Selection among crystals that contain silicon by band gap

From a set of 9 crystals that contain silicon, a crystal with a band gap of 0.526 eV is sought, with a tolerance of 0.100 eV. The band gap is computed for one candidate at a time using optB86b-vdW in VASP. The geometries were taken from an earlier relaxation carried out with r2SCAN.

The table below gives the known mean atomic mass of every candidate.

| candidate | mean atomic mass (u) |
|---|---|
| Zr3SiO8 (P2/m) | 35.81 |
| TaSiC2 (P3m1) | 58.26 |
| ZrHfTi2Si4 (Pmmm) | 59.72 |
| Si7SnC8 (Pm) | 25.71 |
| HfSi2GeO8 (Pmmm) | 36.27 |
| Ni3PdSiGe3 (Pm) | 66.06 |
| SiO2 (rutile) | 20.03 |
| SiGe4Sn3 (R3) | 84.34 |
| TiSi3O8 (P2/m) | 21.68 |

Among crystals that contain silicon, a higher mean atomic mass has mostly been found together with a smaller band gap in earlier results, and the search is directed accordingly.

For TaSiC2, the first crystal considered, the calculation gives 0.000 eV. Since the result falls short of the target, the next candidate should have a lower mean atomic mass. Zr3SiO8, at 35.81 u, is selected and yields 2.677 eV. The value lies above the target. The search therefore moves to HfSi2GeO8, whose mean atomic mass of 36.27 u is higher, and obtains 1.787 eV. The search ends without a match. Based on the results so far and the rule that guided the search, the wanted crystal should have a mean atomic mass between 36.27 u and 58.26 u, but none of the remaining candidates falls in that interval. After three runs, the closest result was that of TaSiC2, at 0.000 eV.